Target: a lattice parameter a of 4.98 Å for Ga2O3 (R-3c), within 0.01 Å. Setting varied: share of Ga replaced by Al. Method: PBEsol in Quantum ESPRESSO 7.5. Only the settings 0, 25, 50, 75 and 100 % can be used here, so any value in between has to be judged from these runs.

Starting at 0 %, we obtain 5.00 Å.

Starting from an extreme setting, the first result was too high. Settings on that side are exhausted by definition, so we move inward to 50 %. The result there is 4.88 Å.

Between 0 % and 50 % the value crosses the target, so we run at 25 % and get 4.94 Å.

This search finds no acceptable setting. The results for the adjacent settings 0 % and 25 % lie on either side of 4.98 Å, and both fall outside the tolerance. 0 % is closer, with 5.00 Å. By linear interpolation, the target corresponds to roughly 8 %.